This entry documents a search for the strain along [0001] under uniaxial stress at which Ti2GeC (P6_3/mmc) attains a mean nearest-neighbour distance of 2.292 Å (tolerance 0.001 Å), using RPBE in VASP 6.6.1. Results exist for the settings -1.5, -0.75, 0, +0.75 and +1.5 % only. Intermediate settings were not computed.

The search begins at +1.5 %, where the result is 2.305 Å.

As stretching a crystal usually moves its atoms apart, and the value obtained so far was too high, the search continued with 0 %. The result was 2.299 Å.

On a straight line through the last two results, the target lies at approximately -1.75 %. At -1.5 %, the closest available setting, the value is 2.292 Å.

This is within the tolerance, and the search ends here.